The task was to find which of 8 crystals of space group P-4m2 had a formation energy of -0.1133 eV/atom, within 0.0100 eV/atom. The formation energy was calculated with PBEsol+D3 in SIESTA for one candidate at a time. The known mean atomic mass of each candidate is given below.

```
candidate    mean atomic mass (u)
Ga3AlAs4                    66.98
AlGa3Sb4                    90.40
GaIn3Sb2As2                100.94
AlGa3P4                     45.01
GaIn3Bi2As2                122.75
In2AsP                      83.88
In4SbAsP2                   89.74
In2SbP                      95.59
```

Among crystals of space group P-4m2, earlier results indicated that the formation energy was mostly higher where the mean atomic mass was higher. The search was guided by this.

The first candidate was In2AsP, whose formation energy came out at -0.1887 eV/atom. Because the last result was too low, In2SbP, with a higher mean atomic mass of 95.59 u, was calculated next and gave -0.0831 eV/atom. From the last two results, a linear estimate pointed to a mean atomic mass of about 92.24 u. Among the remaining candidates, AlGa3Sb4 was closest, with 90.40 u, and its result was -0.1118 eV/atom. This was the crystal in question, found after three runs.